Which biaxial strain in the (0001) plane brings the in-plane stress of ZrHf2Nb2N5 (R-3m) to -3.378 GPa, within 0.700 GPa, was established by successive MACE-MPA-0 calculations with MACE. Only the settings -2, -1, +1 and +2 % can be examined, as the runs are restricted to these values.

The first calculation, at -2 %, gives -6.940 GPa. Because more stretching needs more tensile stress, a result that is too low points to the side of the range where +1 % lies, and the run at that setting gave 3.264 GPa. A straight line through the last two results reaches the target at about -1.0 %. The nearest available setting is -1 %, which gives -3.377 GPa. This lies within the tolerance, and the search ended there.